Selecting from crystals of space group R3m by effective electron mass

We seek, among 9 crystals of space group R3m, one with an effective electron mass of 1.276 mₑ (tolerance 0.030 mₑ). Candidates are calculated one by one with r2SCAN in the unnamed code. From earlier calculations, the band gaps of the candidates are as follows.

```
candidate	band gap (eV)
Ga4InP5	1.522
BaTiO3	2.877
BaSrTi2O6	2.623
B4AsP3	1.242
In4AsP3	0.676
SrTiO3	2.405
MgZnSe2	2.241
Al4AsP3	1.682
K2TaNbO6	2.635
```

For crystals of space group R3m, earlier results show the effective electron mass is mostly larger where the band gap is larger. That points the way. Candidate 1 is B4AsP3, with an effective electron mass of 0.304 mₑ. Too low. We therefore take BaTiO3, whose band gap is larger (2.877 eV), and obtain 1.288 mₑ. That matches the target within the tolerance, and the search is complete after two runs.